Search over biaxial strain in the plane normal to [111] for a set volume per atom in MgS (rock salt)

This brief seeks the biaxial strain in the plane normal to [111] that brings the volume per atom of MgS (rock salt) to 17.32 Å³ within 0.02 Å³, using r2SCAN in the unnamed code. No settings other than -2.08, -1.67, -1.25, -0.83, -0.42 and 0 % are available for calculation.

A first run at 0 % yields 17.61 Å³. So far the value is too high. It is known that stretching a crystal usually gives it more volume. Accordingly, -0.42 % is tried next and gives 17.50 Å³.

By a linear estimate the target lies at about -1.11 %. The nearest setting is -1.25 %, and it returns 17.28 Å³. The results at -1.25 % and -0.42 % lie either side of the target, so -0.83 % comes next. It returns 17.39 Å³. The search ends without a match. The target of 17.32 Å³ falls between the results for neighbouring settings -1.25 % and -0.83 %, yet both miss the tolerance. -1.25 % comes closest, with 17.28 Å³, and linear interpolation puts the target near -1.10 %.